# Search among crystals of space group P1 for a given minimum optical phonon frequency

Among 16 crystals of space group P1, one with a minimum optical phonon frequency of 34 cm⁻¹ (within 3 cm⁻¹) is sought. Candidates are calculated one after the other with MACE-MPA-0 in MACE. For each candidate, mean nearest-neighbour distance is already known from earlier calculations and is listed here:

| candidate | mean nearest-neighbour distance (Å) |
|---|---|
| ScTiInSiO7 | 1.7979 |
| Mg4Se3S5 | 2.3518 |
| Li2In2SiGe3O12 | 1.7943 |
| Si3GeP4SeO | 2.1025 |
| KNa7B4O10 | 1.7457 |
| Si3CO8 | 1.5313 |
| Zr3HfO8 | 2.1016 |
| La3Y3TaNbS14 | 2.5664 |
| AlInSiGeO7 | 1.7453 |
| ZrHf2Sn3N8 | 2.0538 |
| Li2Sc2SiGe3O12 | 1.7843 |
| GaInSiGeO7 | 1.7645 |
| MgTiS3 | 2.3812 |
| Mg4SiGe3N8 | 1.8923 |
| ScInSiSnO7 | 1.8371 |
| HfV3Se8 | 2.5541 |

Since earlier results for crystals of space group P1 show that a lower minimum optical phonon frequency is mostly found together with a larger mean nearest-neighbour distance, the candidates were chosen accordingly.

Starting with Si3GeP4SeO, a value of 60 cm⁻¹ is found. To bring the result down, MgTiS3 was tried, having a larger mean nearest-neighbour distance of 2.3812 Å. It gives 53 cm⁻¹. This is too high, so a crystal with a larger mean nearest-neighbour distance is taken next: La3Y3TaNbS14, with a mean nearest-neighbour distance of 2.5664 Å. It gives 36 cm⁻¹. This is therefore the crystal that was being looked for, with the target of 34 cm⁻¹ met within tolerance.